Dependence of the density of Al2CO (P-6m2) on pressure

To locate the pressure that brings the density of Al2CO (P-6m2) to 3.411 g/cm³ (tolerance 0.008 g/cm³), we carried out a series of LDA calculations with CP2K. Calculations are available only at the following settings: 0, 3, 6 and 9 GPa.

At 0 GPa, the calculation gives 3.353 g/cm³. It is known that pressure raises the density. As the value so far was too low, the search moved to 6 GPa, where the result was 3.458 g/cm³. Drawing a straight line through the two most recent runs gives an estimate of about 3.3 GPa. The nearest setting available is 3 GPa, which yields 3.407 g/cm³. This agrees with the target of 3.411 g/cm³ within the tolerance, and the search ends after three runs.